The aim is to determine the biaxial strain in the (001) plane for which Li (bcc) attains a c-axis product of resistivity and mean free path of 9.257 ×10⁻¹⁶ Ω m², within a tolerance of 0.010 ×10⁻¹⁶ Ω m². The calculations are carried out in the unnamed code with PBEsol. Calculations are available only at the following settings: -1.6, -0.8, +0.8 and +1.6 %.

A first calculation at −0.8 % returns 9.446 ×10⁻¹⁶ Ω m².

As the result exceeds the target and the direction of change is not yet known, a further run follows at +0.8 %, giving 9.366 ×10⁻¹⁶ Ω m².

The change went the right way but fell short of the target. The setting is therefore moved further, to +1.6 %, where the result is 9.259 ×10⁻¹⁶ Ω m².

This value meets the target of 9.257 ×10⁻¹⁶ Ω m² within the tolerance, which concludes the search.